Which of 10 films with (111) faces has an electron affinity of 3.273 eV, to within 0.200 eV? To find out, the electron affinity is calculated for one candidate at a time with PBEsol in GPAW. Each structure had first been relaxed with PBE, a separate method from that used for the calculations themselves. The band gap of every candidate is known from earlier calculations and is listed here.

```
candidate,crystal structure,film,band gap (eV)
Ca2BrF3(111),–,"13 Å, Br at the surface",4.2
BaF2(111),fluorite,18.0 Å,6.1
Cs2PbCl6(111),Fm-3m,12.5 Å,1.5
Cu2O(111),Pn-3m,12.4 Å,0.4
CaF2(111),–,"13 Å, F at the surface",6.6
Si(111),diamond,"6.3 Å, H-capped",1.4
Rb2SnBr6(111),Fm-3m,19.1 Å,1.3
CdF2(111),fluorite,12.7 Å,2.9
Rb2TiCl6(111),Fm-3m,17.7 Å,2.2
TeS3(111),Im-3m,9.6 Å,0.2
```

Earlier results for films with (111) faces show that those with a larger band gap mostly have a smaller electron affinity, which helps to guide the choice. First up is Rb2SnBr6(111): its electron affinity comes out at 4.920 eV. That is too high, so the next candidate should have a larger band gap: Ca2BrF3(111), with 4.2 eV. It gives 3.367 eV. That settles it: this is the crystal that meets the target of 3.273 eV.